We seek, among 13 crystals that contain indium, a crystal whose basal-plane phonon-limited resistivity at 300 K equals 9.3 μΩ cm to within 0.3 μΩ cm, calculating the basal-plane phonon-limited resistivity at 300 K of each candidate in turn with the unnamed code using r2SCAN. The table below lists the Drude plasma energy of each candidate, taken from earlier calculations.

| candidate | structure | Drude plasma energy (eV) |
|---|---|---|
| In4NiPd | P4/mmm | 7.4 |
| In2Ir | P4/mmm | 5.2 |
| In3Ni2 | P-3m1 | 5.2 |
| InNiCu2 | P4/mmm | 6.7 |
| InNi3 | I4/mmm | 4.3 |
| In2Pd | P4/mmm | 7.0 |
| InCu2Sb | P-6m2 | 6.9 |
| InNi2Cu | P4/mmm | 4.5 |
| In3Pt2 | P-3m1 | 5.4 |
| In2AuPd2 | P3m1 | 6.5 |
| In3Ir2 | P-3m1 | 5.4 |
| InAuPd2 | P4/mmm | 4.0 |
| In4NiCu | P4/mmm | 7.5 |

Since earlier results for crystals that contain indium show that those with a higher Drude plasma energy mostly have a lower basal-plane phonon-limited resistivity at 300 K, the Drude plasma energy of each candidate offered a guide to where its basal-plane phonon-limited resistivity at 300 K would lie. The first calculation, for InNi3, returns 11.8 μΩ cm. The value lies above the target, which points to a candidate whose Drude plasma energy is higher. For In3Ir2, with 5.4 eV, the result is 14.5 μΩ cm. Contrary to the guiding rule, the result for In3Ir2 lies further from the target, so factors other than the Drude plasma energy also play a part. As the result exceeds the target, the search turns to a crystal with a higher Drude plasma energy, namely In4NiCu (7.5 eV), and obtains 5.1 μΩ cm. A straight line through the last two points indicates a Drude plasma energy of about 6.6 eV, and In2AuPd2, whose Drude plasma energy of 6.5 eV is the nearest among the rest, returns 9.3 μΩ cm. The crystal thus satisfies the requirement, and the search concluded after four runs.